## Finding a crystal with a chosen band gap among crystals of space group Pmm2

Among 10 crystals of space group Pmm2, we want one whose band gap comes to 4.0 eV, within 0.1 eV. The calculations use GLLB-SC in GPAW 26.7.0, one candidate at a time. Before these calculations, the crystal structures had been relaxed with a different method, PBE. The table below lists the mean atomic mass of each candidate, which we already know.

| candidate | mean atomic mass (u) |
|---|---|
| SrPbPI | 113.17 |
| Zn2Cd2Te3Se | 102.17 |
| Zn3CdSe4 | 78.05 |
| GaAlN2 | 31.18 |
| Al2GaInAsP3 | 50.79 |
| Al4SbAsP2 | 45.82 |
| Al2Ga2AsP3 | 45.16 |
| AuSn2PO6 | 56.14 |
| Ta3NbO10 | 56.84 |
| ZnCd2TeSeS | 88.14 |

Earlier results tell us something useful about crystals of space group Pmm2: when the mean atomic mass is higher, the band gap is mostly smaller. This guides which candidate we pick.

First we calculate Al4SbAsP2 and get a band gap of 1.2 eV. That is too low, so next we try a crystal with a lower mean atomic mass: GaAlN2, whose mean atomic mass is 31.18 u. It gives 3.9 eV. This crystal matches the target of 4.0 eV, so we are done after two runs.